For Si8GeSn3 (Cm), which share of Sn replaced by Pb brings the mean nearest-neighbour distance to 2.4269 Å, within 0.0001 Å? We calculate it with PBEsol, using VASP. Any run has to use one of 0, 33.3, 66.7 and 100 %. Settings in between are not available.

The first calculation is at 66.7 %, and it gives 2.4272 Å. Too high, and with a single point the direction is unclear. A second run at 100 % gives 2.4347 Å. That step went the wrong way, so we try 33.3 %, on the other side. It gives 2.4269 Å. The result matches 2.4269 Å within the tolerance, which ends the search after three runs.